The task is to find, among 8 crystals that contain selenium, a crystal with an effective hole mass of 0.249 mₑ, within 0.004 mₑ. The effective hole mass is computed for one candidate after another, using PBE+D3 in GPAW. Before these calculations, all structures had been relaxed with r2SCAN+D3(BJ).

Earlier calculations give the minimum direct gap of each candidate. The table below lists these values.

| candidate | minimum direct gap (eV) |
|---|---|
| In6Te2Se3S (Cm) | 0.5 |
| Al8Te3Se3S2 (Pm) | 1.0 |
| Al6Te2Se3S (Cm) | 1.3 |
| Ga7InSe8 (P3m1) | 0.8 |
| Ga4TeSe3 (Cm) | 0.7 |
| GaInSeS (R3m) | 0.9 |
| Ga8Te3Se3S2 (Pm) | 0.7 |
| Ga6Te2Se3S (Cm) | 0.8 |

Among crystals that contain selenium, a larger minimum direct gap mostly goes with a larger effective hole mass. This is known from earlier results. It helps us choose the next candidate.

1. The search begins with GaInSeS, which gives 0.280 mₑ.
2. The result exceeds the target. The next candidate should have a smaller minimum direct gap. We take Ga7InSe8, whose minimum direct gap is 0.8 eV, and obtain 0.251 mₑ.

That is close enough to 0.249 mₑ. This crystal is our answer.